**Searching crystals that contain indium for a chosen minimum direct gap**

This page tracks a search among 9 crystals that contain indium. The goal is a minimum direct gap of 2.1 eV, give or take 0.1 eV. Candidates are calculated one by one with r2SCAN in VASP. The table below shows the volume per atom for each candidate. These values come from earlier calculations.

```
candidate              volume per atom (Å³)
Zn2Al3InO8 (R-3m)                      10.2
LiInSi (half-Heusler)                  20.1
AlIn2As3 (Pm)                          26.4
InCuGeSe4 (I-4)                        25.7
AlGa4InN6 (P3m1)                       11.9
KIn3Sb2Te2 (P-4m2)                     39.7
Y6ScInN8 (C2/m)                        14.0
AlGa2InAs4 (Amm2)                      24.2
YScInN3 (P3m1)                         12.9
```

For crystals that contain indium, earlier results link volume per atom and minimum direct gap. As the volume per atom rises, the minimum direct gap usually falls. The choice follows that link. The first candidate is AlIn2As3. Its minimum direct gap comes out as 0.8 eV. Too low. We move to a smaller volume per atom and try Y6ScInN8 (14.0 Å³). The result is 1.1 eV. Below target. The next choice is AlGa4InN6, with a smaller volume per atom of 11.9 Å³. Its result is 1.2 eV. This is too low. So we pick a crystal with a smaller volume per atom: Zn2Al3InO8, at 10.2 Å³. It gives 3.6 eV. After four runs, the search ends without a match. The results point to a volume per atom between 10.2 Å³ and 11.9 Å³ for the wanted crystal. No candidate left to try has a volume per atom in that window. The nearest value came from AlGa4InN6, with 1.2 eV.